At which biaxial strain in the (11-20) plane does the minimum direct gap of Si3N4 (P6_3/m) come to 4.04 eV, within 0.02 eV? This was determined from PBEsol calculations in VASP. Only a fixed set of settings can be used for the runs, namely 0, +0.75, +1.5 and +2.25 %.

The first run, at 0 %, gives 4.38 eV.

+0.75 % was taken next, giving 4.28 eV. This follows because the first run, made at an extreme setting, was too high, so only settings on one side were left.

A linear estimate from the last two runs puts the target at about +2.55 %. The closest setting available, +2.25 %, was used and gives 4.05 eV.

This falls within the tolerance, so the search is complete after three runs.